### Finding the pressure that gives ZrSi2O6 (C222) a chosen lattice parameter c

For ZrSi2O6 (C222), which pressure gives a lattice parameter c of 6.037 Å, to within 0.006 Å? Calculations with rigid-ion Morse, run in LAMMPS 22 Jul 2025, will tell us. Calculations can only be run at the following settings: 0, 1.5, 3, 4.5 and 6 GPa.

At 1.5 GPa, the first calculation gives 6.064 Å.

The value so far is too high. Since pressure usually shortens the lattice parameters, the next setting should be 4.5 GPa, which gives 6.003 Å.

A straight line through the last two runs reaches the target at about 2.8 GPa. The nearest available setting is 3 GPa, which gives 6.034 Å.

This is within the tolerance, so the search stops here.